The aim was to find the biaxial strain in the (010) plane at which the volume per atom of AlNiCu2 (P2/m) reached 11.879 Å³ within 0.020 Å³. This was determined from PBEsol calculations in GPAW 26.7.0. The grid of settings comprised 0, +1.2, +2.4 and +3.6 % only.

The first run, at 0 %, gave 11.738 Å³. The value obtained so far was too low. Since stretching a crystal usually gives it more volume, the next run used +1.2 %, which gave 11.871 Å³. With this result inside the tolerance, the search ended.